The question addressed here is which of 11 crystals of space group Imm2 that contain sulfur has a band gap of 3.31 eV, within 0.10 eV. The band gap is calculated for one candidate at a time with mBJ in VASP. The calculations rest on crystal structures obtained beforehand by relaxation with r2SCAN.

The table below gives the mean atomic mass, known in advance, for every candidate.

| candidate | mean atomic mass (u) |
|---|---|
| Zn7SeS6 | 52 |
| MgZn2Se2S | 58 |
| Lu4Cu4Se7S | 96 |
| Cd2HgSeS2 | 95 |
| Na2Bi2SO3 | 68 |
| Zn3Se2S | 64 |
| Na2Bi2S3O | 72 |
| Zn2HgSe2S | 87 |
| In4Cu4Se7S | 81 |
| Sn2SeS3 | 69 |
| ZnCd2SeS2 | 72 |

For crystals of space group Imm2 that contain sulfur, the band gap has been found in most cases to decrease as the mean atomic mass increases, which informs the selection of the next candidate.

The initial candidate, Zn2HgSe2S, gives a value of 1.61 eV.

The value lies below the target. The next candidate is therefore Zn3Se2S, with a lower mean atomic mass of 64 u, and its calculation yields 3.01 eV.

A straight line through the last two results places the target at a mean atomic mass of about 59 u. Among the remaining candidates, MgZn2Se2S comes nearest, with 58 u, and gives 3.26 eV.

This crystal thus satisfies the condition of the search, which ends here.